The band gap is to be 0.9 eV, within 0.2 eV, for one of 8 crystals of space group P-3m1 that contain chlorine. Candidates are calculated singly with PBEsol, using the unnamed code.

The following table lists the volume per atom for each candidate, taken from earlier calculations.

```
candidate    volume per atom (Å³)
In2AuCl3                   26.256
Cs5RbCl6                   39.974
Ag2AuCl3                   20.206
Cu2AuCl3                   16.977
K3I2Cl                     38.423
Cs3Sr2PbCl9                35.462
Li2AuCl3                   17.857
Cs3SrPb2Cl9                35.520
```

For crystals of space group P-3m1 that contain chlorine, earlier results show the band gap is mostly larger where the volume per atom is larger. That points the way.

The calculation for Cs5RbCl6, taken first, gives 4.9 eV.

The result is too high, so a crystal with a smaller volume per atom comes next: Ag2AuCl3, with a volume per atom of 20.206 Å³. It gives 0.0 eV.

A straight line through the last two results puts the target at a volume per atom of about 23.837 Å³. Of those left, In2AuCl3 is nearest (26.256 Å³) and gives 1.0 eV.

The result agrees with the target of 0.9 eV within the tolerance, so this is the crystal sought.